The task is to find, among 13 crystals of space group Pm-3m, one whose density is 6.182 g/cm³, within 0.700 g/cm³. Candidates are calculated one after another with r2SCAN in VASP.

Here are the candidates with their known mean atomic masses:

| candidate | mean atomic mass (u) |
|---|---|
| Gd | 157 |
| Sc3ReBi | 106 |
| Cl | 35 |
| Li | 7 |
| Ir | 192 |
| W3N4 | 87 |
| Pb | 207 |
| Zn | 65 |
| Au | 197 |
| Os | 190 |
| Ca | 40 |
| Mg3SnO | 42 |
| Cd | 112 |

The choice is guided by earlier results for crystals of space group Pm-3m, where a higher mean atomic mass mostly went along with a higher density.

The calculation for Cl, our first candidate, gives a density of 2.573 g/cm³.

Because the result is too low, Zn is calculated next. Its mean atomic mass of 65 u is higher, and it yields 6.045 g/cm³.

The value is within the tolerance, so the search ends with this crystal after two runs.